Finding the strain along [0001] under uniaxial stress that gives TaSi3C4 (P3m1) a chosen uniaxial stress

In this part I wanted to find out at which strain along [0001] under uniaxial stress the uniaxial stress of TaSi3C4 (P3m1) reaches 4.8 GPa, within 0.5 GPa. To answer this I ran calculations with GFN1-xTB in tblite. The settings available to me were -1.6, -0.8, +0.8 and +1.6 %, and no others.

At -0.8 %, where I began, the value came out as -2.7 GPa. Because more stretching needs more tensile stress, and my value was too low, I tried +1.6 % next and obtained 5.1 GPa.

Since this lies within the tolerance, I took it as the final result and stopped. Between the runs, the value should pass exactly 4.8 GPa at about +1.508 %, according to an interpolation.